There are 12 elemental crystals to choose from. We look for one with a phonon-limited resistivity at 300 K of 12.77 μΩ cm, within 1.00 μΩ cm. The phonon-limited resistivity at 300 K is calculated with PBEsol in ABINIT 10.8.3, one candidate at a time. The Drude plasma energy of each candidate was calculated earlier. The next table gives these values.

| candidate | structure | Drude plasma energy (eV) |
|---|---|---|
| Ta | bcc | 9.1 |
| Pt | fcc | 8.9 |
| Au | fcc | 8.9 |
| Re | fcc | 9.7 |
| Ti | fcc | 6.0 |
| Ti | hcp | 3.9 |
| Re | hcp | 7.7 |
| Al | hcp | 12.8 |
| Rh | fcc | 10.2 |
| Ca | fcc | 4.1 |
| Zr | fcc | 6.9 |
| Rb | fcc | 3.8 |

Earlier results for elemental crystals show a trend. Those with a higher Drude plasma energy mostly have a lower phonon-limited resistivity at 300 K. We use this to choose the next candidate. We begin with Re (fcc), which gives 10.18 μΩ cm. The result is below the target. The next candidate should have a lower Drude plasma energy. We take Ta, whose Drude plasma energy is 9.1 eV. It gives 13.22 μΩ cm. This crystal meets the tolerance. The search ends after two runs.